## Finding the strain along [010] under uniaxial stress for a target volume per atom in In4SbAs2P (Amm2)

We look for the strain along [010] under uniaxial stress at which In4SbAs2P (Amm2) has a volume per atom of 30.340 Å³. A deviation of up to 0.020 Å³ is accepted. The calculations use PBE in GPAW. Calculations are available only at -1.6, -0.8, 0, +0.8 and +1.6 %.

We begin with a run at 0 %. This gives 30.238 Å³. The current value is too low. From physics, stretching a crystal usually gives it more volume. The search therefore moves to +0.8 %. This run gives 30.348 Å³.

The result falls inside the tolerance. The search is complete. By interpolation, the setting for exactly 30.340 Å³ is about +0.742 %.